## Which of the crystals of four elements has the required mean nearest-neighbour distance

The problem is to find which of 13 crystals of four elements has a mean nearest-neighbour distance of 2.71 Å, within 0.04 Å. The mean nearest-neighbour distance is calculated with PBE+D3(BJ) in VASP 6.6.1, for one candidate at a time. The table below gives the mean atomic mass of every candidate, which is known beforehand.

| candidate | mean atomic mass (u) |
|---|---|
| WMo2Se3S3 (Cm) | 78.8 |
| W2Mo2Se5S3 (Cm) | 87.6 |
| AlH4NF4 (I4/mcm) | 12.1 |
| TaMoN2Cl2 (P-6m2) | 62.6 |
| ZnBe2CdTe4 (Cm) | 88.3 |
| Hf2Te2SeS (P3m1) | 120.5 |
| Al2B4PN5 (P3m1) | 16.5 |
| GaSbTeSe2 (Cm) | 95.4 |
| InAuSbCl (Pmn2_1) | 117.2 |
| Bi2Sb2TeS5 (Cm) | 94.9 |
| LiP2HO6 (R32) | 16.6 |
| WMo2Se4S2 (Cm) | 84.0 |
| TaReW2Se8 (P-6m2) | 113.9 |

The choice is guided by a tendency seen in earlier results for crystals of four elements: a higher mean atomic mass mostly goes with a larger mean nearest-neighbour distance.

The first candidate is TaReW2Se8. Its mean nearest-neighbour distance comes out as 2.54 Å. The result falls short of the target. We therefore turn to Hf2Te2SeS, whose mean atomic mass is higher at 120.5 u, and obtain 2.69 Å. For Hf2Te2SeS we obtain 2.69 Å, which satisfies the condition. This concludes the search after two runs.